Setting the lattice parameter c of Ga7Sb3As4 (R3) by share of As replaced by P

Task: find the share of As replaced by P at which the lattice parameter c of Ga7Sb3As4 (R3) reaches 10.036 Å, within 0.010 Å. Calculations use PBE in VASP 6.6.1. The run grid is fixed at 0, 25, 50, 75 and 100 %. Points between these settings cannot be run.

First run, at 0 %: 10.307 Å.

Run one was made at an extreme setting and came out too high. That leaves settings on one side only. 25 % is next, with a result of 10.230 Å.

The step was too small. Going further, to 50 %, gives 10.165 Å.

A linear estimate puts the target near 100 %. The run at 100 %, the nearest available, gives 10.037 Å.

That meets the target of 10.036 Å within the tolerance. No further runs are needed.